This search looked for the share of Si replaced by C that gave Si3GeSn2N8 (Pm) a volume per atom of 9.915 Å³, within 0.100 Å³. The volume per atom was calculated with PET-OMat-S+D3(BJ), using UPET 0.3.1. The only settings at which runs could be carried out were 0, 33.3, 66.7 and 100 %.

The first setting tried was 0 %, and the result was 12.504 Å³.

The value from the first run was too high, and that run had been made at one end of the range of settings. This left only settings on one side, and of these 66.7 % was run next, giving 11.151 Å³.

The change went the right way but fell short of the target, so I went further, to 100 %. It gave 9.979 Å³.

The result was within the tolerance, and the search ended here after three runs.